This search covers 10 crystals that contain gallium. The aim is a formation energy of -2.1116 eV/atom, within 0.0700 eV/atom, calculated with LDA in Quantum ESPRESSO, one crystal after another. The volumes per atom of the candidates come from earlier calculations and are listed below.

| candidate | structure | volume per atom (Å³) |
|---|---|---|
| Al5GaSb3P3 | Cm | 23.933 |
| HfGaPd2 | Heusler | 15.500 |
| ScGaCu2O4 | P-3m1 | 11.354 |
| GaInAs2 | P-4m2 | 24.657 |
| Ga3AsPN | P3m1 | 17.372 |
| Sc2AlGaIn2N6 | C2 | 10.655 |
| GaSi | rock salt | 16.745 |
| SrGa2H2 | P-3m1 | 14.408 |
| MgGaInO4 | R3m | 11.287 |
| Ga6AsP2N3 | P31m | 15.432 |

Within crystals that contain gallium, earlier results show that a larger volume per atom mostly means a higher formation energy. The search relies on this rule for these crystals only.

First candidate: MgGaInO4. Its formation energy comes out at -2.3429 eV/atom. Too low. We pick SrGa2H2 with a larger volume per atom of 14.408 Å³ and obtain -0.5594 eV/atom. Linear estimate: a volume per atom of about 11.692 Å³. Nearest remaining candidate: ScGaCu2O4 (11.354 Å³). Result: -2.0982 eV/atom. ScGaCu2O4 yields -2.0982 eV/atom, close enough to -2.1116 eV/atom. Done after three runs.